## The shear strain between [001] and [110] required for a chosen minimum direct gap in MgO (rock salt)

We want the shear strain between [001] and [110] at which MgO (rock salt) has a minimum direct gap of 4.561 eV, to within 0.010 eV. The runs use PBEsol+D3(BJ) in SIESTA 5.4.2. The available settings are 0, +1.5, +3 and +4.5 %. There are no runs at any other setting.

First run, at +4.5 %: 4.492 eV. Too low at an extreme setting means the search can only move one way. The next run uses +3 % and returns 4.561 eV. This lies within the tolerance of the target, and the search is done.